**Among crystals with the antifluorite structure, a crystal with the wanted density**

The question for this entry: which of 12 crystals with the antifluorite structure has a density of 3.185 g/cm³, within 0.300 g/cm³? We calculate the density with PBEsol in VASP, one candidate at a time.

Below is the mean atomic mass of each candidate, known before the search starts.

| candidate | mean atomic mass (u) |
|---|---|
| Ca2Si | 36 |
| Ga2Hg | 113 |
| Fe2P | 48 |
| In2Ge | 101 |
| Cs2Se | 115 |
| Ba2Si | 101 |
| Al2Pd | 53 |
| Mg2Si | 26 |
| K2O | 31 |
| Si2Sn | 58 |
| Ag2O | 77 |
| Li2Sn | 44 |

For crystals with the antifluorite structure, earlier results show a density that is mostly higher where the mean atomic mass is higher. We let this guide which candidate to try.

1. We start with Si2Sn, which gives 4.286 g/cm³.
2. Above target, so we go to Li2Sn, whose mean atomic mass is lower at 44 u. Result: 3.250 g/cm³.

That is within the tolerance, so this is the crystal we were looking for.